Problem: at which biaxial strain in the (001) plane does the mean nearest-neighbour distance of In4Se3S3 (P2/m) reach 2.658 Å, within 0.003 Å? I answer this with PBE+D3(BJ) calculations in the unnamed code. Only the following settings can be computed: -3, -1.5, 0, +1.5 and +3 %.

At +1.5 % I obtain 2.642 Å. With the value too low, I use the fact that stretching a crystal usually moves its atoms apart and pick +3 % next. This gives 2.657 Å. That is close enough to the target of 2.658 Å, and I stop.